Biaxial strain in the (111) plane and the minimum direct gap of BaSnO3 (cubic perovskite)

Calculations with r2SCAN in GPAW 26.7.0 show at which biaxial strain in the (111) plane the minimum direct gap of BaSnO3 (cubic perovskite) comes to 1.338 eV, within 0.050 eV. The calculations can be done at -1.5, 0, +1.5 and +3 % only.

The first run, at 0 %, gives 2.077 eV. This is too high. One run does not show which way to go. So a second run is made at +3 %. It gives 1.333 eV.

The value falls within the tolerance. The search took two runs in all. An interpolation between the runs gives about +2.98 % for exactly 1.338 eV.